Target: a work function of 4.211 eV for TaW2 (P-3m1), within 0.007 eV. Setting to vary: thickness of a film with (10-10) faces. Each value is calculated with PBE in Quantum ESPRESSO 7.5. The setting is limited to a fixed set. It can take 3.9, 7.9, 11.8 and 15.8 Å, and nothing in between.

We start at 3.9 Å. The result is 4.331 eV.

The first run used the setting at one end of the range, and its value came out too high. Only settings on one side remain, so 11.8 Å is next. It gives 4.207 eV. That is close enough to 4.211 eV. We stop here.